### Sc3Al2InN6 (Cm): biaxial strain in the (001) plane required for a given density

Calculations with SevenNet-l3i5 in SevenNet are used to find the biaxial strain in the (001) plane at which the density of Sc3Al2InN6 (Cm) equals 5.024 g/cm³ to within 0.010 g/cm³. The search is confined to -1.5, -0.75, 0, +0.75 and +1.5 %, since runs are possible at these settings only.

The first run, at 0 %, gives 4.965 g/cm³. Status: the value is too low. It is known that stretching a crystal usually lowers its density. Setting −1.5 % lies on the side this indicates, and its result is 5.078 g/cm³. Fitting a straight line to the last two results puts the target near −0.78 %. A run at −0.75 %, the nearest available setting, yields 5.021 g/cm³. The search ends here, since the result is close enough to the target. Total: three runs.

The following table records each of the runs above in the sequence in which they were made.

```
strain (%)  density (g/cm³)
0                     4.965
−1.5                  5.078
−0.75                 5.021
```